# Finding a target transverse speed of sound in crystals of space group Im-3m

Among 13 crystals of space group Im-3m, we look for a transverse speed of sound of 3.5 km/s within 0.1 km/s. Candidates are run one after another, with PBEsol in VASP 6.6.1. The table lists the known mean atomic mass of every candidate.

| candidate | mean atomic mass (u) |
|---|---|
| RuOs3Si4 | 98.0 |
| Sc4CuAg3 | 70.9 |
| Al3GaIr4 | 114.9 |
| Nb7Au | 105.9 |
| Cs3RbCl4 | 78.2 |
| ScAl3Ir4 | 111.8 |
| Al3Ru4Si | 64.2 |
| Al4Ni3Ru | 48.1 |
| Cs4I3Cl | 118.5 |
| Al4NiOs3 | 92.2 |
| Cs3RbI4 | 124.0 |
| Al4CoRu3 | 58.8 |
| Cs3RbBr4 | 100.5 |

For crystals of space group Im-3m, those with a higher mean atomic mass mostly have a lower transverse speed of sound. We use this to choose the next candidate.

1. The search begins with ScAl3Ir4. The result is 2.9 km/s.
2. Below target. RuOs3Si4 has a lower mean atomic mass, 98.0 u, and gives 3.2 km/s.
3. The linear estimate is a mean atomic mass of about 84.2 u. The closest remaining candidate is Cs3RbCl4, at 78.2 u, which gives 1.7 km/s.
4. Against the rule of thumb, Cs3RbCl4 moves away from the target. The mean atomic mass is not all that matters. Since the result is too low, the next candidate has a lower mean atomic mass: Al4Ni3Ru, at 48.1 u, giving 3.5 km/s.

This crystal is the one we were looking for.